## Searching crystals that contain sulfur for a crystal with a wanted density

Which of 13 crystals that contain sulfur has a density of 6.034 g/cm³, within 0.200 g/cm³? We calculate the density one candidate at a time with r2SCAN+D3(BJ) in VASP.

The table below gives the known mean atomic mass of every candidate.

```
candidate  structure  mean atomic mass (u)
ZrHfS4          C2/m                 66.33
HfTaTe2S2       P2/m                113.13
Re2W2Se7S       P3m1                110.41
TaInSe2S2         Pm                 86.31
ZrTiSeS3        P3m1                 52.37
GaS           P6_3mc                 50.89
Pt2Se3S        P-3m1                109.86
SrBiS2F       P4/nmm                 75.94
ZrSn3S8           Cm                 58.65
In4TeSeS2         Cm                 91.25
WMoTeS3           Cm                 83.93
AlSiPS          P3m1                 29.53
TiWSeS3         P3m1                 67.81
```

We are guided by a trend from earlier results for crystals that contain sulfur: a higher mean atomic mass mostly comes with a higher density.

The first candidate is ZrSn3S8, with a density of 4.224 g/cm³. The value is too low, and TaInSe2S2, having a higher mean atomic mass of 86.31 u, is therefore examined. It gives 5.922 g/cm³. TaInSe2S2 meets the target with 5.922 g/cm³, after two runs.